## Finding the biaxial strain in the (001) plane that gives BaSrHf2O6 (P4/mmm) a chosen volume per atom

For BaSrHf2O6 (P4/mmm), we look for the biaxial strain in the (001) plane at which the volume per atom comes to 13.47 Å³, within 0.07 Å³. Each run is a calculation with r2SCAN in VASP. Calculations are available only at the following settings: -3, -1.5, 0, +1.5 and +3 %.

At +3 %, the first calculation gives 14.80 Å³.

The value so far is too high. Since stretching a crystal usually gives it more volume, the next setting should lie on the side this indicates, so we try +1.5 %. It gives 14.46 Å³.

If we draw a straight line through the last two results, it meets the target near -2.9 %. We run at -3 %, the closest setting available, and obtain 13.50 Å³.

That is close enough to 13.47 Å³, and the search stops after three runs.